Using LDA in SIESTA 5.4.2, we search for the biaxial strain in the (110) plane that gives SnO2 (rutile) a maximum zone-centre phonon frequency without LO shift of 745 cm⁻¹, within 2 cm⁻¹. At settings other than -0.75, 0, +0.75 and +1.5 %, no runs could be done.

We start at +0.75 %, which gives 732 cm⁻¹. This lies below the target. To find out which way to go, a second run is made at −0.75 %, and it gives 762 cm⁻¹. A straight line through the last two runs reaches the target at about +0.10 %. The nearest available setting is 0 %, which gives 744 cm⁻¹. The difference from the target is within the tolerance, and the search was complete after three runs.